Using PBEsol in VASP 6.6.1, we search for the biaxial strain in the (001) plane at which the mean nearest-neighbour distance of NbP (I4_1md) lies within 0.001 Å of 2.524 Å. In this exercise the calculations can be carried out only at the settings -0.5, 0, +0.5 and +1 %, so the answer must be chosen from among these values.

The first run, at 0 %, gives 2.517 Å. At this stage the value is too low. It is known that stretching a crystal usually moves its atoms apart, and so the setting +0.5 % should bring the value closer to the target. The run gives 2.521 Å.

If the last two results are joined by a straight line, the target falls at about +0.88 %. We calculate at +1 %, the available setting nearest to it, and get 2.524 Å. That is close enough to 2.524 Å to meet the tolerance, and the search is therefore finished.